Which of 11 crystals of space group R3m that contain nitrogen reaches a density of states near the Fermi level of 0.47 states/eV per atom, to within 0.01 states/eV per atom? Candidates are calculated in turn with WC in FLEUR. Geometries come from a separate, earlier relaxation with PBE.

The search can draw on the mean atomic mass, which is known for every candidate:

```
candidate	mean atomic mass (u)
ZrHfCN	73.9
Ti4VCN4	31.0
HfTiCN	63.1
GaInAsN	68.4
HfNbCN	74.4
Hf3Ti2CN4	69.9
TaNb2V2N5	53.9
HfVCN	63.9
ZrHfTi2N4	52.7
Hf2Ti2CN3	63.3
ZrHf3CN3	85.1
```

Within crystals of space group R3m that contain nitrogen, those with a higher mean atomic mass have mostly shown a lower density of states near the Fermi level in earlier results, and the selection follows this rule.

For HfNbCN, the first candidate, the result is 0.34 states/eV per atom. The value is too low, which points to a lower mean atomic mass. The next candidate, HfTiCN at 63.1 u, gives 0.31 states/eV per atom. Contrary to the rule of thumb, HfTiCN takes the value further from the target, which shows that the mean atomic mass alone does not decide it. The search goes on. A value that is too low calls for a lower mean atomic mass, so ZrHfTi2N4, whose mean atomic mass is 52.7 u, is calculated next, giving 0.35 states/eV per atom. The next candidate, Ti4VCN4, has a lower mean atomic mass of 31.0 u, chosen because the last result was too low. Its result is 0.46 states/eV per atom. This crystal meets the target of 0.47 states/eV per atom, so the search ends after four runs.